Problem: among 11 sheets that contain selenium, find one with a minimum direct gap within 0.04 eV of 1.19 eV. Method: PBE+D3(BJ), in GPAW, calculating one candidate after another. Before the search, we gather the mean nearest-neighbour distance of each candidate from earlier calculations into a table.

```
candidate                         form  mean nearest-neighbour distance (Å)
TaInSe2S2                 single layer                                 2.52
WSeS         parallel, S over a hollow                                 2.45
BiAsTeSe2      turned 180°, Te over Bi                                 2.83
BiSb5Te6Se3               single layer                                 2.98
MoSe2             parallel, Se over Se                                 2.53
Bi2Te2Se       turned 180°, Te over Bi                                 3.05
Ga2TeSe           parallel, Te over Ga                                 2.52
ZrHfSnSe6                     2 layers                                 2.66
ZrTeSe                        3 layers                                 2.75
Sn4TeSe4S3                single layer                                 2.67
AgSbP2Se6                 single layer                                 2.34
```

For sheets that contain selenium, earlier results suggest that the minimum direct gap tends to be smaller when the mean nearest-neighbour distance is larger. We let this guide the search. For the first candidate, ZrTeSe, we obtain a minimum direct gap of 0.53 eV. Too low. We therefore choose WSeS, whose mean nearest-neighbour distance is smaller (2.45 Å), and find 1.10 eV. A straight line through the last two results puts the target at a mean nearest-neighbour distance of about 2.40 Å. Of the remaining crystals, AgSbP2Se6 comes nearest (2.34 Å), and it gives 1.42 eV. The last step is to compare the remaining candidates with the range the search now calls for. By the search rule and the results so far, a mean nearest-neighbour distance between 2.34 Å and 2.45 Å is needed to reach 1.19 eV. None of the untried candidates has one. With three runs made in total, the search ends, and the closest result belongs to WSeS, with 1.10 eV.